The aim is to find the pressure for which PbAs2S4 (Pnma) has an effective hole mass of 0.720 mₑ, to within 0.020 mₑ. Calculations with PBE, carried out in GPAW, serve this purpose. Results can be obtained at 0, 2, 4 and 8 GPa, and at no other settings.

The starting point is 0 GPa, which gives 0.860 mₑ. At the limit of the range the value obtained was higher than required. The search therefore moves inward to 4 GPa, for which the calculation gives 0.637 mₑ. A straight line through the last two runs reaches the target at about 2.5 GPa. The nearest available setting is 2 GPa, which gives 0.723 mₑ. The value falls within the accepted tolerance, which brings the search to an end after three runs.